Among 14 crystals that contain magnesium, we look for one whose mean nearest-neighbour distance is 1.949 Å, give or take 0.040 Å, using PET-OMat-S in UPET to calculate one candidate after another.

We already have the mean atomic mass of each crystal, as listed here.

| candidate | structure | mean atomic mass (u) |
|---|---|---|
| MgSi2GeN4 | I-4 | 26 |
| Mg3SbAs | Cmme | 54 |
| Mg4SiSn3N8 | P3m1 | 37 |
| Cs2MgTiBr6 | P-3m1 | 82 |
| MgNi4S8 | R-3m | 40 |
| Mg3Ag2S4 | P-43m | 46 |
| MgS | zinc blende | 28 |
| Ca2MgCdO4 | P3m1 | 35 |
| MgBi2 | Cmcm | 147 |
| Mg2Zn3SnSe3S3 | P31m | 58 |
| Mg4TeSeS2 | P-4m2 | 46 |
| MgReS4 | P2/m | 56 |
| Mg3Zn2Hg3Se8 | Cmm2 | 90 |
| MgH2 | Pa-3 | 9 |

Within crystals that contain magnesium, earlier results link a higher mean atomic mass to a larger mean nearest-neighbour distance in most cases. That link steers the choice.

First up is Mg3SbAs, which gives 2.723 Å.

The result lies above the target. We move to a crystal with a lower mean atomic mass, MgH2 (9 u), and get 1.972 Å.

That matches the target of 1.949 Å within the tolerance, so the search ends with this crystal.